There are 11 crystals that contain antimony. We need one with a c-axis lattice thermal conductivity at 300 K of 10.22 W/(m K) within 0.60 W/(m K). Each candidate is run separately with PET-OMat-S in UPET. Earlier runs already give the transverse speed of sound for all candidates. See the table.

```
candidate    structure  transverse speed of sound (km/s)
Al7Sb2As2P3        R3m                             3.290
Ga3SbP2          I-4m2                             2.862
AlGa2Sb3         I-4m2                             2.470
Ga7Sb2As2P3        R3m                             2.741
Al2InSb3          P3m1                             2.225
AlIn5Sb3As3       P3m1                             1.987
GaIn2Sb3         I-4m2                             1.903
AlIn2Sb2P        I-4m2                             2.260
B7Sb2As2P3         R3m                             4.830
AlGa2SbAs2       I-4m2                             2.681
Al4Sb3As          P3m1                             2.713
```

Earlier results for crystals that contain antimony show that a higher transverse speed of sound mostly goes with a higher c-axis lattice thermal conductivity at 300 K. This guides the choice.

Start: B7Sb2As2P3, with a c-axis lattice thermal conductivity at 300 K of 48.11 W/(m K). The result is above target. We move to a lower transverse speed of sound and pick Al2InSb3 (2.225 km/s). Result: 9.09 W/(m K). A straight line through the last two results puts the target at a transverse speed of sound of about 2.300 km/s. Of those left, AlIn2Sb2P comes nearest (2.260 km/s). It gives 10.80 W/(m K). This is the crystal in question, and the search is done.